GPAW calculations with PBEsol+SOC guide the search. The target is a band gap of 2.916 eV for LaBr3 (P6_3/m), within 0.005 eV. We vary the biaxial strain in the (0001) plane. PBEsol provides the relaxed structures. The calculations here start from them. Only a fixed set of settings is available: -2.4, -1.2, 0, +1.2 and +2.4 %.

The search starts at 0 %, with a result of 2.968 eV. Too high. To find the direction we need a second point. At +2.4 % the result is 2.917 eV. This is close enough. We end the search here.